My goal was to find, among 8 crystals of space group P4/mmm, one whose maximum atomic spin moment comes to 0.839 μB within 0.090 μB. I ran vdW-DF-cx calculations in SIESTA 5.4.2 for one candidate at a time. All structures had been relaxed with PBE first, and I used them as they were. Earlier calculations give the density of states near the Fermi level for each candidate, as follows:

| candidate | DOS within 0.2 eV of the Fermi level (states/eV per atom) |
|---|---|
| La2VRuO6 | 0.488 |
| La2VMnO6 | 0.425 |
| La2VFeO6 | 0.423 |
| La2MnFeO6 | 0.308 |
| La2FeCoO6 | 0.565 |
| Ba2TaFeO6 | 0.234 |
| K2IrMoO6 | 0.440 |
| Ba2VRuO6 | 0.379 |

The choice was guided by earlier results on crystals of space group P4/mmm: those with a higher density of states near the Fermi level mostly have a smaller maximum atomic spin moment.

1. I began with K2IrMoO6 and found a maximum atomic spin moment of 0.290 μB.
2. Too low. Next I took Ba2VRuO6, whose density of states near the Fermi level is lower (0.379 states/eV per atom), and got 0.857 μB.

So this one fits, and I did not need to look further.